Finding the pressure that gives Fe6Si (R-3m) its wanted mean nearest-neighbour distance

The task: find the pressure that gives Fe6Si (R-3m) a mean nearest-neighbour distance of 2.375 Å, within 0.001 Å. We use PBEsol in VASP 6.6.1. Only the settings 0, 2.5, 5 and 7.5 GPa are available for a run, and the search stays within them.

The first run, at 0 GPa, gives 2.391 Å.

At this point the value is too high. The next run uses 2.5 GPa, because pressure usually brings the atoms closer together, and it gives 2.383 Å.

The last two runs, joined by a straight line, point to about 5.0 GPa. At 5 GPa, the nearest available setting, we find 2.375 Å.

That is close enough to the target of 2.375 Å, and the search ends here.

We now gather the runs described so far into one table, keeping the order in which they are carried out.

```
pressure (GPa),mean nearest-neighbour distance (Å)
0,2.391
2.5,2.383
5,2.375
```